Question: at which biaxial strain in the (010) plane does the density of RbNa5S6 (Amm2) reach 2.450 g/cm³, within 0.006 g/cm³? We answer it with calculations using LDA in GPAW. The available settings are -1.5, 0, +1.5 and +3 %. There are no runs at any other setting.

At 0 %, the result is 2.403 g/cm³.

We know that stretching a crystal usually lowers its density. With the current value too low, that points to -1.5 %, and the run there gives 2.446 g/cm³. This lies within the tolerance of the target, and the search is done.